Aim: find the strain along [001] under uniaxial stress at which GaIn3P4 (Cm) has a uniaxial stress of 0.5 GPa, within 0.1 GPa, using r2SCAN in VASP. We can run at -1, -0.5, +0.5 and +1 % only.

The first run, at -0.5 %, gives -0.5 GPa. The value so far is too low. Since more stretching needs more tensile stress, the next run uses +1 %, which gives 1.0 GPa. Drawing a straight line through the last two results puts the target near +0.50 %. The closest available setting is +0.5 %, which gives 0.5 GPa. With this result inside the tolerance, the search is complete.